This search goes through 13 films with (11-20) faces to find one with an ionisation energy of 5.41 eV, within 0.10 eV. The ionisation energy is calculated with PBEsol in Quantum ESPRESSO 7.5, one candidate at a time.

From earlier calculations we already know the band gap of each candidate. The table lists them.

| candidate | crystal structure | film | band gap (eV) |
|---|---|---|---|
| Y2SeC(11-20) | – | 7 Å, Se at the surface | 0.732 |
| MnHgSeS(11-20) | P3m1 | 8.3 Å | 0.243 |
| AlInCu2O4(11-20) | R-3m | 6.1 Å | 0.369 |
| Pb2SeS(11-20) | P3m1 | 10.4 Å | 0.390 |
| RbKZn2P2(11-20) | – | 8 Å, Rb at the surface | 1.309 |
| In5As4P(11-20) | R3m | 4.3 Å | 1.536 |
| ZnAlAsSe(11-20) | R3m | 6.0 Å | 0.973 |
| Al2Ga3Sb2As3(11-20) | R3m | 8.3 Å | 0.764 |
| AgHF2(11-20) | R-3m | 5.5 Å | 2.010 |
| AlAgO2(11-20) | P6_3/mmc | 5.8 Å | 1.550 |
| MgZn3HgS5(11-20) | R3m | 3.9 Å | 2.397 |
| CdPbSe2(11-20) | R-3m | 6.2 Å | 0.244 |
| Ga2PN(11-20) | P3m1 | 5.3 Å | 1.029 |

Earlier results for films with (11-20) faces show that those with a larger band gap mostly have a higher ionisation energy. We can use this to guide the choice.

Starting with RbKZn2P2(11-20), the calculation yields 3.45 eV.

That falls short, so the next candidate is MgZn3HgS5(11-20), with a larger band gap of 2.397 eV. Its result is 5.99 eV.

Using a straight line through the two latest results, the estimate is a band gap of about 2.149 eV. Of the candidates left, AgHF2(11-20) (2.010 eV) is closest, and its result is 5.93 eV.

That is too high, so next is a crystal with a smaller band gap: AlAgO2(11-20), at 1.550 eV. It gives 5.36 eV.

That value is close enough to the target of 5.41 eV, and this crystal is the one the search was after. It took four runs.